Which of 13 crystals of space group I4/m has a volume per atom of 15.745 Å³, within 0.100 Å³? We calculated the volume per atom for one candidate at a time with PBE in Quantum ESPRESSO.

For all candidates the mean atomic mass is already available:

```
candidate  mean atomic mass (u)
Sr2RuSnO6                    49
Sr2ZrHfO6                    54
La2ScTiO6                    47
YIn4N5                       62
Sr2TiIrO6                    51
Ba2SnPbO6                    70
Ti4O5                        30
KRu4O8                       44
Sr2NbBiO6                    57
Sr2VBiO6                     53
Sr2ScVO6                     37
Sr2TaBiO6                    66
TiMo4                        86
```

Going by earlier results for crystals of space group I4/m, candidates with a higher mean atomic mass should mostly have a larger volume per atom, so the choice is made on that basis.

The first candidate is Ba2SnPbO6, with a volume per atom of 15.584 Å³. Since the value falls short, we chose TiMo4, with a higher mean atomic mass of 86 u, and obtained 15.743 Å³. So this is the one, and the search is complete after two runs.